Which of 14 crystals of space group R3m has a formation energy of −0.73 eV/atom, within 0.09 eV/atom? We calculated the formation energy for one candidate at a time with MACE-MPA-0+D3(BJ) in MACE.

The mean atomic mass is already known for each candidate:

| candidate | mean atomic mass (u) |
|---|---|
| ZnBeSe2 | 58.08 |
| InSbTe2Se | 114.15 |
| Al2O3 | 20.39 |
| Al2Ga3As5 | 63.77 |
| Li2Mg2CO | 15.08 |
| MgHgTeSe | 107.87 |
| MgGa2O4 | 32.54 |
| Al4SbAsP2 | 45.82 |
| In4CdAs4Se | 95.03 |
| CuSiPS | 38.67 |
| GaIn4As5 | 90.36 |
| CuSiAsS | 49.65 |
| Al4GaSb5 | 78.65 |
| Ga2In2Te3S | 97.99 |

Earlier results for crystals of space group R3m suggest that the formation energy is mostly higher where the mean atomic mass is higher, and the search uses this as a guide.

The first candidate is Al2O3, with a formation energy of −3.15 eV/atom.

Too low. A higher mean atomic mass should help, so MgHgTeSe (107.87 u) comes next, giving −0.58 eV/atom.

A straight line through the last two results puts the target at a mean atomic mass of about 102.76 u. Of those left, Ga2In2Te3S comes nearest (97.99 u), and it gives −0.34 eV/atom.

The result for Ga2In2Te3S moved away from the target, against the rule of thumb, so the mean atomic mass is not all that counts. The search continues. Since the value exceeds the target, we turn to a crystal with a lower mean atomic mass, Al4GaSb5 (78.65 u). Its result is −0.09 eV/atom.

The rule of thumb fails for Al4GaSb5, whose result moved away from the target. Clearly the mean atomic mass is not the whole story, and the search continues. To bring the value down I chose ZnBeSe2, whose mean atomic mass of 58.08 u is lower. Its result is −0.69 eV/atom.

So this is the one, and the search is complete after five runs.